Which biaxial strain in the (110) plane gives V6SnSb (Pm-3) a density of 7.35 g/cm³? A deviation of up to 0.01 g/cm³ is accepted. The density is calculated with PBE in VASP 6.6.1. Only -2, -1, 0, +1 and +2 % are open to calculation.

Start at 0 %. This gives 7.49 g/cm³. Current value: too high. Because stretching a crystal usually lowers its density, we move to +2 %. Result: 7.35 g/cm³. Close enough to the target of 7.35 g/cm³. The search ends after two runs.